We searched for the biaxial strain in the (0001) plane at which the volume per atom of CoNi3Si4 (R3) equals 11.52 Å³ to within 0.02 Å³. All runs used PBE as implemented in the unnamed plane-wave code. No setting other than -2, -1, 0, +1 and +2 % is accessible to the calculations.

A first calculation at -2 % yielded 11.04 Å³. So far the result is too low. It is known that stretching a crystal usually gives it more volume. The search therefore moves to -1 %. There the value is 11.16 Å³. A linear estimate from the last two runs places the target near +2.0 %. We used the nearest available setting, +2 %, and obtained 11.53 Å³. This meets the tolerance. In total, the search required three runs.